The aim is to find the thickness of a film with (11-20) faces at which YScInN3 (P3m1) has an electron affinity of 2.82 eV, to within 0.02 eV. Calculations were carried out with PBEsol in the unnamed code. The setting may take the values 5, 6.6, 8.3 and 10 Å and no others.

The first run, at 5 Å, gives 3.16 eV. The value from the first run, taken at an end of the range, was too high. Since the search cannot go further in that direction, it proceeds to 6.6 Å, where the value is 2.93 eV. The last step went in the right direction but not far enough, so the next run is at 8.3 Å, which gives 2.81 eV. The tolerance is satisfied with this run, which concludes the search after three runs.